A search among crystals that contain aluminium for a given minimum direct gap

The minimum direct gap of 15 crystals that contain aluminium is not yet known. One with 1.8 eV, within 0.1 eV, is wanted. They are calculated one at a time with PBEsol in FLEUR. All calculations start from structures relaxed with PBE. The candidates and their known mean atomic mass are as follows:

```
candidate   structure  mean atomic mass (u)
ScAlO3         I4/mcm                  24.0
Al2CdSe4       spinel                  68.9
AlH3             R-3c                   7.5
AlInO3         I4/mcm                  38.0
AlB2N3         Cmc2_1                  15.1
AlGa5N6          P31m                  38.3
Al3InP4           R3m                  40.0
AlGaAg2Te4        I-4                 102.9
AlGaO3           R-3c                  28.9
Sc2AlGaN4      P4/mmm                  30.3
AlInO3            R32                  38.0
ScAlN2         P4/mmm                  25.0
ScAlN2            R3m                  25.0
Y3Al3Ga2N8       P3m1                  37.4
AlInAsP          Pmm2                  61.9
```

Among crystals that contain aluminium, those with a higher mean atomic mass mostly have a smaller minimum direct gap. Earlier results show this. The search uses it.

The search starts with AlGaAg2Te4. The result is 0.5 eV. The value is too low. So the next pick is AlInAsP, whose mean atomic mass is lower, at 61.9 u. It gives 0.8 eV. That is too low. The next candidate has a lower mean atomic mass. It is Al3InP4, at 40.0 u, and it gives 1.8 eV. This crystal matches the target. The search ends after three runs.